**Effect of thickness of a film with (11-20) faces on the ionisation energy of AlGa2As3 (P3m1), with a target value in view**

At which thickness of a film with (11-20) faces does the ionisation energy of AlGa2As3 (P3m1) reach 4.986 eV, within 0.020 eV? I answer this with WC calculations in SIESTA 5.4.2. All calculations start from structures relaxed with r2SCAN. Available settings: 4, 6, 8 and 10 Å. Calculations at other settings are not possible.

Run one, at 4 Å: 5.313 eV. My first run used the setting at one end of the range, and its result came out too high. That leaves only settings on one side, so I ran 8 Å next, which gives 5.047 eV. The last step went the right way but not far enough, so I go on to 10 Å. It gives 4.995 eV. This meets the target within the tolerance, which ends the search after three runs.